A crystal with a target linear thermal expansion coefficient at 300 K among crystals with the cubic Laves structure

I searched 9 crystals with the cubic Laves structure for a linear thermal expansion coefficient at 300 K of 11.6 ×10⁻⁶/K, with a tolerance of 0.2 ×10⁻⁶/K, calculating one candidate at a time with PBEsol in VASP. Here is the shear modulus for each candidate, taken from earlier calculations:

```
candidate	shear modulus (GPa)
LiPt2	80.35
Cu2Pt	69.13
LuRh2	80.19
CaAl2	45.01
ZrV2	13.90
SrIr2	58.79
ScAl2	73.60
LuNi2	60.08
CaNi2	47.31
```

Among crystals with the cubic Laves structure, a higher shear modulus has mostly gone with a smaller linear thermal expansion coefficient at 300 K in earlier results. I relied on that when picking candidates.

The first candidate is CaNi2, and its linear thermal expansion coefficient at 300 K comes out as 13.5 ×10⁻⁶/K.

This is too high, so a crystal with a higher shear modulus is next: LuNi2, with 60.08 GPa. It gives 11.6 ×10⁻⁶/K.

This is the one, and the search ends here.